Goal: find the biaxial strain in the (001) plane at which Sr2HfTiO6 (Pmm2) has a band gap of 2.56 eV (±0.03 eV). All runs used PBEsol in VASP. Runs are only available at -3, -1.5, 0, +1.5 and +3 %.

At +1.5 % the result is 2.19 eV.

Too low, but one run can't show which way to move. A second run at +3 %: 2.03 eV.

The last two runs, joined by a straight line, put the target near -2.0 %. The closest available, -1.5 %, gives 2.57 eV.

This is within the tolerance, and the search is done.